It is asked which of 9 crystals that contain oxygen has a volume per atom of 13.5 Å³, within 0.6 Å³. The volume per atom is calculated with PBE in the unnamed code for one candidate at a time. Values of the mean atomic mass, known beforehand for every candidate, are collected in the following table.

```json
[
  {"candidate": "Mg3Te2O", "structure": "P4mm", "mean atomic mass (u)": 57.35},
  {"candidate": "Li2O", "structure": "antifluorite", "mean atomic mass (u)": 9.96},
  {"candidate": "CaYb2O3", "structure": "P-3m1", "mean atomic mass (u)": 72.36},
  {"candidate": "SiO2", "structure": "fluorite", "mean atomic mass (u)": 20.03},
  {"candidate": "Zn4O", "structure": "P31m", "mean atomic mass (u)": 55.50},
  {"candidate": "BaTiO3", "structure": "Cm", "mean atomic mass (u)": 46.64},
  {"candidate": "Bi2Te2O3", "structure": "P4mm", "mean atomic mass (u)": 103.02},
  {"candidate": "LiO", "structure": "NiAs type", "mean atomic mass (u)": 11.47},
  {"candidate": "BaZr2O5", "structure": "P4/mmm", "mean atomic mass (u)": 49.97}
]
```

Earlier results for crystals that contain oxygen show that those with a higher mean atomic mass mostly have a larger volume per atom. This is used to guide the choice of candidates. As the first candidate, Li2O is taken. Its volume per atom comes out as 8.2 Å³. A crystal with a higher mean atomic mass is needed because the last value is too low. The choice falls on BaTiO3 (mean atomic mass 46.64 u), which gives 13.3 Å³. The result lies within the tolerance of the target, so this is the crystal that was looked for, and the search is concluded after two runs.